Using the unnamed code with PBE, we search for the strain along [11-20] under uniaxial stress giving K2PtC2 (P-3m1) a mean nearest-neighbour distance of 2.123 Å, within 0.001 Å. We can run at 0, +1, +2 and +3 % only.

We start at 0 % and obtain 2.128 Å.

Starting from an extreme setting left just one direction open once the first value proved too high. Next in line is +2 %, which yields 2.118 Å.

Next, a linear estimate: about +1.0 %. The nearest available setting is +1 %, and it gives 2.123 Å.

That is close enough to the target of 2.123 Å, and the search stops here.